**CaS (rock salt): solving for the share of S replaced by Te at a given transverse speed of sound**

We want the share of S replaced by Te at which CaS (rock salt) has a transverse speed of sound of 3.3 km/s, to within 0.1 km/s. The runs use PBEsol in VASP. The available settings are 0, 25, 50, 75 and 100 %. There are no runs at any other setting.

The first run is at 75 % and gives 2.6 km/s. Too low, and one run alone gives no direction. At 25 % the result is 3.3 km/s. That meets the target of 3.3 km/s within the tolerance, which ends the search.